Searching among crystals that contain selenium for a target band gap

Using PBE0@PBE in GPAW, we calculate the band gap of 12 crystals that contain selenium one by one until a value of 4.196 eV, within 0.090 eV, is found. The crystal structures had been relaxed with PBE before these calculations.

The table below lists the known mean atomic mass of every candidate.

| candidate | structure | mean atomic mass (u) |
|---|---|---|
| CdSeO4 | Cmcm | 42.56 |
| MgPb4Se2S3 | Cm | 110.72 |
| MgZnCd2Se2S2 | Fmm2 | 67.07 |
| LiYSeO | P3m1 | 47.70 |
| SrMgTeSe | R3m | 79.62 |
| Cd6Te5Se | P31m | 115.95 |
| BeCd3Te2Se2 | P3m1 | 94.92 |
| MgCdSeS | Pmm2 | 61.94 |
| Sn2Pb2Te2SeS | Pm | 127.26 |
| SrSnSe2 | P4/mmm | 91.07 |
| WSe3 | P4/ncc | 105.19 |
| BeCd2SeS2 | P3m1 | 62.82 |

Among crystals that contain selenium, a higher mean atomic mass has mostly gone together with a smaller band gap in earlier results, and the choice of candidates is guided by this.

1. The first candidate is MgZnCd2Se2S2, with a band gap of 2.829 eV.
2. Because this is too low, the search moves to CdSeO4, a crystal with a lower mean atomic mass of 42.56 u. Its result is 4.231 eV.

No further crystals need to be examined, since this one meets the target within the tolerance.